At what pressure does the change in volume per atom of NiSi2 (fluorite) come to -2.74 %, within 0.30 %? To answer this, we ran calculations with PBE in CP2K 2026.2 at a sequence of settings. Our runs are restricted to 4, 8, 12 and 16 GPa, which means any answer must come from among these points.

A first run at 8 GPa yielded -4.88 %. As the value fell short of the target and one point could not show the way, we added a run at 12 GPa, which returned -6.87 %. From a linear estimate based on the last two runs we expected the target at about 3.7 GPa, so we ran at 4 GPa, the closest setting available, and obtained -2.62 %. The result matches the target of -2.74 % within the tolerance, and with three runs made the search was finished.

The runs discussed in this report are summarised below, arranged in the order in which they were performed.

| pressure (GPa) | change in volume (%) |
|---|---|
| 8 | -4.88 |
| 12 | -6.87 |
| 4 | -2.62 |